Among 11 crystals of three elements, we looked for one with a Debye temperature of 233 K, within 20 K. The Debye temperature was calculated with PET-MAD-S 1.6+D3(BJ) in UPET 0.3.1, candidate by candidate. Each candidate had a mean nearest-neighbour distance from previous calculations. These values are listed below.

| candidate | structure | mean nearest-neighbour distance (Å) |
|---|---|---|
| Y3In5N8 | Cmm2 | 2.32 |
| Sc5AlN6 | C2/m | 2.17 |
| CsSnBr3 | cubic perovskite | 3.13 |
| AlGa2As3 | Cmc2_1 | 2.44 |
| Hg3SeS2 | R3 | 2.57 |
| Al4AsP3 | P-43m | 2.38 |
| IrPS | Pmn2_1 | 2.25 |
| Mg3WO6 | R-3 | 1.94 |
| Al7Sb4P3 | R3m | 2.48 |
| Ga3In2P5 | C2 | 2.39 |
| Ba3CaH8 | Pm-3m | 2.52 |

Earlier results for crystals of three elements showed a pattern. Those with a larger mean nearest-neighbour distance mostly had a lower Debye temperature. This guided the choice. The search began with Y3In5N8, which gave 502 K. Above the target. A crystal with a larger mean nearest-neighbour distance was needed. We took Ba3CaH8 (2.52 Å), which gave 346 K. We drew a straight line through the last two results. It reached the target at a mean nearest-neighbour distance of about 2.66 Å. The closest remaining candidate was Hg3SeS2 (2.57 Å). It gave 141 K. The search ended without a match. The results so far and the search rule put the wanted mean nearest-neighbour distance between 2.52 Å and 2.57 Å. No untried candidate lay in that range. The closest result was that of Hg3SeS2, at 141 K.